At which strain along [001] under uniaxial stress does Sn5Te4S (I4/mmm) have a density of 5.928 g/cm³, to within 0.008 g/cm³? We address this with PBE calculations in VASP. The set of possible settings was limited to -1.5, -0.75, 0, +0.75 and +1.5 %.

At 0 %, the calculation yields 6.006 g/cm³. The result so far is too high. It is known that stretching a crystal usually lowers its density. The next run therefore uses +0.75 %. It gives 5.967 g/cm³. A straight line through the last two runs reaches the target at about +1.50 %. The nearest available setting is +1.5 %. It gives 5.928 g/cm³. This value meets the target of 5.928 g/cm³ within the tolerance. The search is complete.

The runs described above are summarised here in the order in which they were performed.

| strain (%) | density (g/cm³) |
|---|---|
| 0 | 6.006 |
| 0.75 | 5.967 |
| 1.5 | 5.928 |